Searching among crystals that contain gallium for a wanted minimum direct gap

Among 12 crystals that contain gallium, I searched for the one whose minimum direct gap is 3.52 eV, with a tolerance of 0.10 eV. I calculated the minimum direct gap for each candidate in turn using PBEsol in Quantum ESPRESSO 7.5. I started from earlier calculations of the volume per atom, which I collected for all candidates in this table:

```
candidate    structure  volume per atom (Å³)
Al2GaInAs3P         Pm                23.345
Ga3In3WO12          R3                11.283
GaIn3AsP3         Pmm2                24.563
AlGa2AsN2       C222_1                14.268
AlGaIn2N4           Pc                12.956
ScAl2Ga3N6        P3m1                11.534
Al2GaN3         I4/mmm                 8.666
GaB2P3            Imm2                13.966
AlGaBP3           Imm2                17.096
Ga2InB2N5        I-4m2                 9.572
NaGaF4            R-3m                11.158
SrTiGa2O6          R32                10.889
```

I chose the next candidate based on earlier results for crystals that contain gallium, where a larger volume per atom usually comes with a smaller minimum direct gap.

My first calculation was for Ga3In3WO12, with a result of 2.38 eV.

Since the result was below the target, I moved to a smaller volume per atom and tried Al2GaN3 (8.666 Å³), which gave 3.48 eV.

This crystal matches the target of 3.52 eV within the tolerance, which ended my search.